**A screen of crystals of four elements for a chosen transverse speed of sound**

The task is to find, among 13 crystals of four elements, a crystal with a transverse speed of sound of 4.506 km/s within 0.090 km/s. We calculate one candidate after another with PET-OMat-S, using UPET.

From earlier calculations, I already know the volume per atom of every candidate:

<table>
<tr><th>candidate</th><th>structure</th><th>volume per atom (Å³)</th></tr>
<tr><td>HfTiMo2Si4</td><td>C2/m</td><td>15.5</td></tr>
<tr><td>Cr4W3MoN8</td><td>P-3m1</td><td>9.3</td></tr>
<tr><td>Ga5InAs5P</td><td>Cm</td><td>24.2</td></tr>
<tr><td>GaIn2SbP2</td><td>Imm2</td><td>27.4</td></tr>
<tr><td>NbW2Si3Ge3</td><td>I4mm</td><td>14.9</td></tr>
<tr><td>NbMoCN</td><td>P3m1</td><td>10.9</td></tr>
<tr><td>Al2Ga3As4P</td><td>Cm</td><td>23.1</td></tr>
<tr><td>Ga2InSb2As</td><td>Imm2</td><td>29.8</td></tr>
<tr><td>CdSnTeS</td><td>P4/mmm</td><td>27.2</td></tr>
<tr><td>Al4Ga2Sb3P3</td><td>Pm</td><td>25.2</td></tr>
<tr><td>MnZn3Te3Se</td><td>Amm2</td><td>28.5</td></tr>
<tr><td>Ag2Bi2SeS3</td><td>R-3m</td><td>23.3</td></tr>
<tr><td>LaFeAs2O6</td><td>R3m</td><td>17.3</td></tr>
</table>

To choose the next candidate, I rely on earlier results for crystals of four elements: those with a larger volume per atom mostly have a lower transverse speed of sound. We start with CdSnTeS, whose transverse speed of sound comes out at 1.970 km/s. The value falls short of the target. We therefore try NbMoCN, which has a smaller volume per atom of 10.9 Å³, and obtain 4.531 km/s. The result for NbMoCN, 4.531 km/s, meets the target, and we stop after two runs.